On locating a prescribed band gap among crystals of space group I4mm that contain oxygen

The following question is considered: which of 12 crystals of space group I4mm that contain oxygen has a band gap of 1.59 eV, within 0.10 eV? The band gap is obtained with r2SCAN+rVV10 in VASP, one candidate after another. Earlier calculations provide the formation energy for every candidate. These values are collected in the following table.

| candidate | formation energy (eV/atom) |
|---|---|
| BaLaAlO4 | −3.4698 |
| MgCdPb2O4 | −1.4468 |
| TiWO5 | −2.5691 |
| LaAlPbO4 | −2.9565 |
| SrLaAlO4 | −3.5712 |
| Ba2SrCaTi4O12 | −3.5280 |
| CdCuPb2O4 | −0.9759 |
| ZnCdPb2O4 | −1.1316 |
| ZrWO5 | −2.7277 |
| CaLaAlO4 | −3.5976 |
| HfWO5 | −2.7789 |
| Sr3PbO4 | −2.4299 |

Among crystals of space group I4mm that contain oxygen, earlier results indicate that the band gap is mostly smaller where the formation energy is higher. The candidates are selected with this in mind.

1. The calculation is first performed for ZnCdPb2O4, yielding a band gap of 0.47 eV.
2. This result is too low, so a crystal with a lower formation energy is taken next: Sr3PbO4, with a formation energy of −2.4299 eV/atom. It gives 2.59 eV.
3. To lower the result, a crystal with a higher formation energy is required, and MgCdPb2O4, with −1.4468 eV/atom, is selected. It gives 0.56 eV.

After three runs, the search was ended without a match. On the basis of the results obtained and the rule that guided the search, the wanted crystal would be expected to have a formation energy between −2.4299 eV/atom and −1.4468 eV/atom, but none of the untried candidates falls in that interval. The closest result was obtained for Sr3PbO4, with 2.59 eV.